**Searching crystals of space group P-4m2 for a target volume per atom**

Among 14 crystals of space group P-4m2, the search looks for a volume per atom of 9.92 Å³, within 0.80 Å³. Each candidate receives its own calculation with PBE in VASP 6.6.1. The table below gives the known mean atomic mass for all candidates.

| candidate | mean atomic mass (u) |
|---|---|
| Zr2BN3 | 39.2 |
| YGa3As2 | 74.7 |
| Be3Sb2 | 54.1 |
| ZnCdSe2 | 83.9 |
| ZnCd5Te6 | 116.1 |
| ZrPd3Ge2 | 92.6 |
| B2BiN | 61.2 |
| Be3Se4 | 49.0 |
| Al5InSb6 | 81.7 |
| ZnGeO2 | 42.5 |
| ZnCdSe4S2 | 69.7 |
| InH2F3 | 29.0 |
| Cd3SeS2 | 80.1 |
| NbI2N | 90.2 |

The search relies on a trend from earlier results for crystals of space group P-4m2: where the mean atomic mass is higher, the volume per atom is mostly larger as well. Be3Se4 comes first and gives 18.98 Å³. Too high. A candidate with a lower mean atomic mass follows, namely InH2F3 at 29.0 u, and yields 9.44 Å³. With this match, the search concludes after two runs.